For GaN (zinc blende), we search for the share of Ga replaced by Al that brings the mean nearest-neighbour distance to 1.915 Å within 0.003 Å. Each run is a PET-OMat-S calculation in UPET. We can run the calculation at 0, 25, 50, 75 and 100 %, and at no other setting.

Our starting point is 0 %, which gives 1.969 Å. Because the first run already sat at the end of the range and came out too high, every remaining setting lies on one side of it. We therefore continued with 50 % and obtained 1.922 Å. We moved in the right direction, but not far enough. The next run is at 100 %, further on, and gives 1.906 Å. The last two points, joined by a straight line, suggest about 72 %. We take the nearest available setting, 75 %, which gives 1.914 Å. Since this is within the tolerance, we stop here.

The following table gathers the runs described so far, in the sequence in which they were made.

| share replaced (%) | mean nearest-neighbour distance (Å) |
|---|---|
| 0 | 1.969 |
| 50 | 1.922 |
| 100 | 1.906 |
| 75 | 1.914 |